Selecting a crystal with a target mean nearest-neighbour distance from crystals of space group Pmm2

Calculations with PET-OMAD-S in UPET 0.3.1 are used to search 11 crystals of space group Pmm2 for one whose mean nearest-neighbour distance comes to 2.0987 Å, allowing a deviation of 0.0300 Å, with one candidate calculated at a time.

The mean atomic mass of each candidate is already known and is listed in the table below.

| candidate | mean atomic mass (u) |
|---|---|
| Ti2WMoSi4 | 60.98 |
| Cd3BiP | 115.44 |
| ZrTaC2 | 74.05 |
| CdHgTeSe | 129.89 |
| SrCaAsI | 82.38 |
| CuAg5Sn2 | 105.04 |
| In4Ni6AgPd | 85.48 |
| In7BAs8 | 88.37 |
| GeSn2C5 | 46.26 |
| SnGeSiC | 57.86 |
| GaBiSbP | 107.86 |

For crystals of space group Pmm2, earlier results indicate that a higher mean atomic mass mostly comes with a larger mean nearest-neighbour distance. This relation is used to direct the search.

The first crystal calculated is GaBiSbP, which gives 2.6034 Å. Because the value exceeds the target, ZrTaC2 is tried next, since its mean atomic mass of 74.05 u is lower. It returns 2.2545 Å. From a straight line through the last two results, the target should correspond to a mean atomic mass of roughly 58.95 u, and the nearest remaining candidate, SnGeSiC with 57.86 u, gives 2.1148 Å. SnGeSiC meets the target with 2.1148 Å, and the search ends after three runs.